Among 10 crystals that contain gallium, one with a shear modulus of 25.26 GPa within 0.90 GPa is the goal. We compute the shear modulus candidate by candidate with PET-OMAD-S in UPET 0.3.1.

For each candidate, earlier calculations already provide the mean nearest-neighbour distance. The following table summarises these values.

| candidate | structure | mean nearest-neighbour distance (Å) |
|---|---|---|
| AlGa2In3P6 | P31m | 2.4084 |
| Ga3InSbP3 | Pmm2 | 2.4238 |
| Ga3In2As3N2 | Imm2 | 2.2829 |
| Al2Ga2InP5 | Imm2 | 2.3831 |
| Li2AlGaSe4 | I-4 | 2.4308 |
| GaInP2 | P-4m2 | 2.4172 |
| Al3Ga5Sb3As5 | P3m1 | 2.4996 |
| Sc3GaSi | Pm-3m | 2.6592 |
| Al2Ga2InSb5 | R3m | 2.6702 |
| Ga3Cu2 | P-3m1 | 2.4689 |

Earlier results indicate that, within crystals that contain gallium, the shear modulus is mostly lower where the mean nearest-neighbour distance is larger. This trend guides the selection.

The search starts with Ga3InSbP3, whose shear modulus comes out at 32.54 GPa.

The value lies above the target, and Al3Ga5Sb3As5, with a larger mean nearest-neighbour distance of 2.4996 Å, comes next. The calculation yields 31.28 GPa.

That is too high, so the next candidate has a larger mean nearest-neighbour distance: Sc3GaSi, at 2.6592 Å. It gives 39.21 GPa.

Against expectation, Sc3GaSi lands further from the target. The mean nearest-neighbour distance alone does not govern the result, so we keep searching. To bring the result down, the next candidate is Al2Ga2InSb5, whose mean nearest-neighbour distance of 2.6702 Å is larger. It gives 25.28 GPa.

This crystal is the one the search looks for, so the search ends.